Adjusting the share of As replaced by Sb to set the formation energy of AlGa3In2As6 (Cm)

To determine at which share of As replaced by Sb the formation energy of AlGa3In2As6 (Cm) comes to -0.24 eV/atom (within 0.01 eV/atom), we performed a series of PET-OMat-S calculations with UPET 0.3.1. Runs can be carried out only at 0, 16.7, 66.7, 83.3 and 100 %, with no intermediate settings.

At 66.7 %, the initial run returns -0.15 eV/atom. This is too high, and since a single run does not show which direction to take, a second run was made at 0 %, giving -0.30 eV/atom. From a straight line through the last two points, the target should lie at roughly 27 %. The run at 16.7 %, the nearest setting available, yields -0.24 eV/atom. The value is within the tolerance, which ends the search.

For completeness, every run discussed in this section is collected in the following table in chronological order.

\begin{tabular}{lr}
\hline
share replaced (\%) & formation energy (eV/atom) \\
\hline
66.7 & -0.15 \\
0 & -0.30 \\
16.7 & -0.24 \\
\hline
\end{tabular}